## Locating a specified band gap among crystals that contain gallium

One candidate at a time, WC calculations in GPAW 26.7.0 give the band gap of 9 crystals that contain gallium, until one reaches 0.34 eV within 0.05 eV. The crystal structures were relaxed beforehand with a different method, LDA. The mean atomic mass of each candidate is already known and is listed below.

<table>
<tr><th>candidate</th><th>structure</th><th>mean atomic mass (u)</th></tr>
<tr><td>AlGa2P3</td><td>Imm2</td><td>43</td></tr>
<tr><td>Al2Ga3In3Sb8</td><td>Cm</td><td>99</td></tr>
<tr><td>Al2Ga3P5</td><td>Cm</td><td>42</td></tr>
<tr><td>GaIn2P3</td><td>Imm2</td><td>65</td></tr>
<tr><td>GaIn2P3</td><td>Cm</td><td>65</td></tr>
<tr><td>AlGa3Sb4</td><td>Amm2</td><td>90</td></tr>
<tr><td>AlGa2P3</td><td>Cm</td><td>43</td></tr>
<tr><td>GaSb</td><td>zinc blende</td><td>96</td></tr>
<tr><td>GaIn3N4</td><td>P6_3mc</td><td>59</td></tr>
</table>

In crystals that contain gallium, the band gap is mostly smaller when the mean atomic mass is higher, as earlier results show. The search uses this trend to pick candidates.

The first run, for AlGa2P3 (Imm2), yields a band gap of 1.49 eV. Too high. The next candidate, AlGa3Sb4, has a higher mean atomic mass of 90 u and gives 0.31 eV. With this value inside the tolerance, the crystal is the one sought, and the workflow finishes after two runs.